# The biaxial strain in the (001) plane at which Sn5SeS4 (Immm) reaches a chosen volume per atom

The question is which biaxial strain in the (001) plane gives Sn5SeS4 (Immm) a volume per atom of 26.197 Å³, to within 0.070 Å³, and it is answered by PBE calculations in VASP 6.6.1. Calculations are available only at -2, -1, 0, +1 and +2 %, so the answer has to be chosen from among these settings.

A first calculation at 0 % yields 25.555 Å³. We know that stretching a crystal usually gives it more volume. With the value so far too low, this tells us to continue with +2 %, and that run yields 26.214 Å³. That is close enough to the target, and the search is complete after two runs. Interpolating between the runs, we estimate that a value of exactly 26.197 Å³ would lie at about +1.95 %.